# A wanted maximum atomic spin moment within a set of crystals of space group Pmmm

We have 10 crystals of space group Pmmm and want one with a maximum atomic spin moment of 2.357 μB, give or take 0.050 μB. The maximum atomic spin moment is calculated with WC, using FLEUR MaX-R8.1, for one crystal at a time. Keep in mind that the structures were not relaxed with the same method: the relaxation was done with PBEsol. For each candidate, the density of states near the Fermi level is known from previous calculations. We list these values first.

| candidate | DOS within 0.2 eV of the Fermi level (states/eV per atom) |
|---|---|
| Fe2CoCu | 0.955 |
| AlCoRh | 0.824 |
| Fe3Co3Ni2 | 1.024 |
| AlCoNiIr | 1.235 |
| SrCaCo2O5 | 0.635 |
| SrCaMn2O5 | 0.131 |
| Fe3Ni4Pt | 0.864 |
| CoNi2Pt | 1.220 |
| FeNi2Pt | 1.067 |
| MnFeCoNi | 1.370 |

Among crystals of space group Pmmm, a higher density of states near the Fermi level has mostly gone with a smaller maximum atomic spin moment in earlier results. This tells us where to look first.

Our first calculation is for MnFeCoNi, with a result of 1.620 μB. We fell short, so next comes Fe2CoCu, whose density of states near the Fermi level of 0.955 states/eV per atom is lower. Its result is 2.383 μB. This result agrees with 2.357 μB within the tolerance, and the search ends with this crystal after two runs.